**Finding the thickness of a film with (111) faces that gives Mg2C (antifluorite) a target band gap**

The question is which thickness of a film with (111) faces brings the band gap of Mg2C (antifluorite) to 1.52 eV within 0.01 eV. I calculate this with HSE06 in VASP. Runs were possible only at 9.4, 12.5, 15.7 and 18.8 Å, so the answer is limited to these settings.

My first run is at 15.7 Å and yields 1.46 eV. Too low so far. Since a single run does not fix the direction, I run at 9.4 Å as well and get 1.25 eV. That moved away from the target, so the next run is at 18.8 Å, on the other side, with 1.52 eV. This result is within the tolerance, which ends the search after three runs.